We search 15 films that contain tellurium for an electron affinity of 3.506 eV, within 0.070 eV. Each candidate needs its own calculation. These use PBE in VASP 6.6.1. Structure relaxation was done separately, with PBEsol. The table below lists the band gap of each candidate from earlier calculations.

| candidate | crystal structure | film | band gap (eV) |
|---|---|---|---|
| GePb4Te4Se(11-20) | R3m | 8.8 Å | 0.8 |
| CdPbTe2(11-20) | R-3m | 8.8 Å | 0.5 |
| CdHgTeSe(11-20) | – | 9 Å, Se at the surface | 0.8 |
| ZnCdHgTe3(010) | Imm2 | 4.5 Å | 1.6 |
| Pb2TeSe(11-20) | R-3m | 8.9 Å | 0.9 |
| KAgTe(100) | P4/nmm | 14.2 Å | 0.9 |
| GeTe(11-20) | R3m | 12.5 Å | 0.6 |
| RbAuTe(001) | Pmma | 21.6 Å | 0.9 |
| LiScTe2(11-20) | R3m | 9.2 Å | 0.8 |
| GeSnSb2Te5(010) | Cm | 12.2 Å | 0.5 |
| ZnTe(11-20) | P6_422 | 7.8 Å | 0.6 |
| Pb4TeSe2S(100) | C2/m | 21.3 Å | 0.6 |
| ScGe2SbTe5(010) | Cm | 11.9 Å | 0.8 |
| AlAgTe2(11-20) | P3m1 | 4.4 Å | 2.3 |
| InTe(010) | C2/m | 8.9 Å | 0.6 |

The choice is guided by earlier results for films that contain tellurium. In those, the band gap and the electron affinity mostly move in opposite directions. A larger band gap therefore points to a smaller electron affinity.

We start with ScGe2SbTe5(010). The result is 3.856 eV.

The result is above the target. The next candidate should have a larger band gap. We take Pb2TeSe(11-20), whose band gap is 0.9 eV. It gives 3.754 eV.

The last result is too high. We therefore try ZnCdHgTe3(010), whose band gap of 1.6 eV is larger. This gives 3.538 eV.

This is the crystal we were looking for. The search stops here.